This search concerns Pb (bcc) and its volume per atom. The target is 31.004 Å³, with a tolerance of 0.007 Å³. The setting to vary is the strain along [001] under uniaxial stress, and the runs use r2SCAN in VASP. Calculations are available only at -0.5, 0, +0.5 and +1 %.

A first calculation at +1 % yields 30.947 Å³.
The first run was made at a setting at one end of the range, and its value was too low, so only settings on one side remain. The next run therefore uses +0.5 %, which gives 30.966 Å³.
The last two runs define a straight line. That line meets the target at about -0.50 %. The next run is at the nearest available setting, -0.5 %, and gives 31.082 Å³.
A straight line through the last two runs reaches the target at about +0.17 %. The nearest available setting is 0 %. It gives 31.009 Å³.
That meets the target of 31.004 Å³. No further runs are needed.